Ba2HfTiO6 (Amm2): setting the band gap by strain along [001] under uniaxial stress

At which strain along [001] under uniaxial stress does the band gap of Ba2HfTiO6 (Amm2) reach 2.728 eV, within 0.010 eV? We answer this with PBE calculations in GPAW. Runs are only possible at the settings -2.4, -1.2, 0, +1.2 and +2.4 %.

The first run, at -1.2 %, gives 2.813 eV.
That is too high, and one run does not show which way to go, so a second run is made at -2.4 %. It gives 2.728 eV.
This meets the target of 2.728 eV within tolerance, and the search ends after two runs in total.